**Locating a wanted change in volume per atom among point defects in crystals that contain sulfur**

We look for the crystal among 12 point defects in crystals that contain sulfur whose change in volume per atom is 2.634 %, within 0.200 %, and calculate the change in volume per atom of one candidate at a time with MACE-MPA-0+D3(BJ) in MACE. Earlier calculations give the distance to the site's neighbours of each candidate, as the table below lists.

| candidate | crystal structure | defect | mean distance to neighbours (Å) |
|---|---|---|---|
| Ga2Tl2Se3S | P3m1 | 16.7% P | 2.34 |
| AlAgS2 | I-42d | Pb-doped, cell of 32 atoms | 2.66 |
| ZrTiS4 | P-3m1 | Br-doped, cell of 24 atoms | 2.77 |
| InS | R3m | Bi-doped, cell of 28 atoms | 2.84 |
| GaInS2 | P-6m2 | Cd-doped, cell of 32 atoms | 2.59 |
| W3MoS8 | P-6m2 | 16.7% Ta | 2.44 |
| WS2 | P6_3/mmc | 25% N, +3% biaxial strain in the (0001) plane | 2.07 |
| Zn3HgTe2S2 | Cm | 12.5% Br | 2.73 |
| ZrSnSe3S | P3m1 | Al-doped, cell of 24 atoms | 2.58 |
| WMo3Se2S6 | P3m1 | Br-doped, cell of 36 atoms | 2.62 |
| ZrHf2S6 | P-3m1 | As-doped, cell of 36 atoms | 2.72 |
| Cu2ZnSnS4 | Pmn2_1 | P-doped, cell of 32 atoms | 2.27 |

Earlier results indicate that, within point defects in crystals that contain sulfur, the change in volume per atom is mostly larger where the distance to the site's neighbours is larger. This trend guides the selection. The search starts with Ga2Tl2Se3S with 16.7% P, whose change in volume per atom comes out at -1.126 %. Too low, so we pick a crystal with a larger distance to the site's neighbours. The choice is Bi-doped InS, at 2.84 Å, which gives 2.671 %. With this result, the search has found the crystal it looks for.